At which biaxial strain in the (001) plane does the mean nearest-neighbour distance of ZnTe (zinc blende) reach 2.617 Å, within 0.001 Å? This was determined with PBEsol calculations in Quantum ESPRESSO 7.5. At -3.6, -2.4, -1.2 and 0 %, and at no other setting, runs could be performed.

At 0 %, the initial value is 2.626 Å.

Given that stretching a crystal usually moves its atoms apart, and that the value so far is too high, the next setting is -1.2 %. It gives 2.617 Å. With this value inside the tolerance, the search is complete.